A crystal with a chosen static permittivity among crystals of space group I-42d that contain nitrogen

I ask which of 12 crystals of space group I-42d that contain nitrogen has a static permittivity of 30.3, within 0.2, and calculate the static permittivity for one candidate at a time with PBEsol in VASP.

Earlier calculations give the following values of band gap for the candidates.

| candidate | band gap (eV) |
|---|---|
| CaGeN2 | 2.762 |
| MgTiN2 | 2.222 |
| ScInN2 | 1.850 |
| Si2GeN4 | 3.263 |
| BeGeN2 | 3.121 |
| AgPN2 | 1.975 |
| Hf2GeN4 | 1.527 |
| TiZnN2 | 1.627 |
| ZnGeN2 | 1.601 |
| B2PN | 2.205 |
| NaPN2 | 4.618 |
| Ge2SiN4 | 2.596 |

In earlier results for crystals of space group I-42d that contain nitrogen, crystals with a larger band gap mostly had a lower static permittivity. I rely on this when picking the next candidate.

Beginning with ScInN2, I get 12.3. Since the result lies below the target, I choose a candidate with a smaller band gap. It is Hf2GeN4 (1.527 eV), and the result is 30.2. This crystal meets the target of 30.3, so the search ends here.